### Finding the biaxial strain in the (110) plane that gives Ba2ZrTiO6 (P4/mmm) a chosen mean nearest-neighbour distance

Here the mean nearest-neighbour distance of Ba2ZrTiO6 (P4/mmm) should come out at 2.1956 Å, within 0.0030 Å. The unknown is the biaxial strain in the (110) plane. We search for it with SevenNet-0+D3(BJ) runs in SevenNet. Only a fixed set of settings is allowed: -3, -1.5, 0, +1.5 and +3 %.

At +3 %, the starting point, the value is 2.2151 Å. So far the value is too high. Since stretching a crystal usually moves its atoms apart, the search moves to 0 %. The result is 2.1957 Å. That is close enough to 2.1956 Å. The search stops after two runs.